We search for the pressure that sets the lattice parameter a of IrMoO4 (Cmmm) to 6.34 Å within 0.01 Å. Each run uses PBE in the unnamed code. Calculations are available only at 0, 5, 10, 15 and 20 GPa.

We begin with 0 GPa, which gives 6.48 Å. The result to date is too high. The next step follows from the fact that pressure usually shortens the lattice parameters. Setting 5 GPa gives 6.43 Å. We draw a straight line through the last two results. It reaches the target at about 14.0 GPa. At 15 GPa, the nearest option, we obtain 6.34 Å. It matches 6.34 Å within the tolerance. The search ends after three runs.